Searching crystals of two elements for a wanted minimum direct gap

The question: which of 8 crystals of two elements has a minimum direct gap of 1.821 eV, within 0.100 eV? The minimum direct gap is calculated with LDA+SOC in GPAW, one candidate at a time. The crystal structures were relaxed beforehand with r2SCAN+D3(BJ). We already know the mean atomic mass of every candidate. It is listed below:

| candidate | structure | mean atomic mass (u) |
|---|---|---|
| SO2 | Aea2 | 21 |
| Cs2S | rutile | 99 |
| In2S3 | R-3m | 65 |
| HBr | Cmc2_1 | 40 |
| Na2S | rutile | 26 |
| GaSe | R3m | 74 |
| HBr | I4mm | 40 |
| AlSe | R3m | 53 |

The trend holds within crystals of two elements. Earlier results link a higher mean atomic mass to a smaller minimum direct gap in most cases. So the mean atomic mass guides the choice. The first candidate is Cs2S. Its minimum direct gap comes out as 0.936 eV. Too low. The next choice is GaSe, whose mean atomic mass is lower, at 74 u. Its result is 0.715 eV. The rule of thumb does not hold for GaSe. Its result moved away from the target. Clearly, the mean atomic mass is not the only factor. We are below the target. We pick a crystal with a lower mean atomic mass. That is AlSe, with 53 u, and it gives 1.810 eV. That crystal meets the target of 1.821 eV. The search ends after three runs.